To find which of 12 films that contain gallium reaches an ionisation energy of 4.76 eV to within 0.03 eV, candidates were calculated in turn using r2SCAN as implemented in VASP. All calculations start from geometries that had been relaxed with PBEsol.

For each candidate, the band gap had already been calculated. These values are as follows.

| candidate | crystal structure | film | band gap (eV) |
|---|---|---|---|
| GaInSbAs(11-20) | P3m1 | 6.4 Å | 0.551 |
| GaN(001) | rock salt | 10.6 Å | 0.348 |
| GaInSbP(11-20) | P3m1 | 6.3 Å | 0.431 |
| Ga2In3AsP4(010) | Imm2 | 4.1 Å | 1.555 |
| AlGa2Sb3(010) | Imm2 | 19.5 Å | 0.722 |
| LiGaS2(110) | Pna2_1 | 10.1 Å | 2.260 |
| Ga5SbAs4(11-20) | R3m | 8.1 Å | 1.110 |
| Ga2SbAs(11-20) | R3m | 8.3 Å | 1.007 |
| GaP(110) | zinc blende | 5.8 Å | 0.584 |
| Al4GaP5(11-20) | R3m | 7.7 Å | 1.638 |
| AlGaIn3P5(010) | Imm2 | 4.0 Å | 1.949 |
| GaIn4Sb5(100) | Imm2 | 9.1 Å | 0.904 |

The choice was guided by earlier results for films that contain gallium, in which a larger band gap usually accompanied a higher ionisation energy.

The first candidate is GaP(110), whose ionisation energy comes out as 5.60 eV. The value being too high, the search turns to GaInSbP(11-20), which has a smaller band gap (0.431 eV). Its calculated value is 5.07 eV. Since the value exceeds the target, the next candidate is GaN(001), whose band gap is smaller at 0.348 eV. Its result is 4.77 eV. Its result meets the target of 4.76 eV within the tolerance, which identifies it as the crystal sought.